## The thickness of a hydrogen-capped film with (111) faces at which Si (diamond) reaches a given electron affinity

The question here is what thickness of a hydrogen-capped film with (111) faces brings the electron affinity of Si (diamond) to 3.769 eV, within 0.009 eV. Runs with r2SCAN in VASP are used to find it. The calculations use structures that had first been relaxed with PBE. The settings covered by the runs are 9.5, 12.6, 15.8 and 18.9 Å. No other settings can be checked with this data.

A first run is made at 9.5 Å. It gives 3.622 eV.

The search started at one end of the available settings. That first value is too low, so the remaining candidates all lie on one side, and 15.8 Å comes next. Its result is 3.767 eV.

This meets the target of 3.769 eV within the tolerance. The search took two runs in total.